For a set of 10 crystals of space group P-3m1 that contain oxygen, the task is to find one with an elastic constant C13 of 100 GPa, within 4 GPa. Candidates are calculated one by one with PBE in VASP.

Earlier calculations give the following values of formation energy for the candidates.

```
candidate     formation energy (eV/atom)
RbAu3O2                           −0.417
LuYO3                             −3.577
Mg3SO2                            −2.090
BaSr2TiSn2O9                      −2.506
HfAl2CdO6                         −2.600
NaAu3O2                           −0.258
KAu3O2                            −0.391
La2O3                             −3.447
AlGa2InO6                         −1.957
ScGaAu2O4                         −1.673
```

The choice was guided by earlier results for crystals of space group P-3m1 that contain oxygen, among which those with a higher formation energy mostly have a lower elastic constant C13.

HfAl2CdO6 is calculated first, with a result of 144 GPa.

The value lies above the target. The next candidate, ScGaAu2O4, has a higher formation energy of −1.673 eV/atom and gives 100 GPa.

This crystal meets the target within the tolerance, which ended the search after two runs.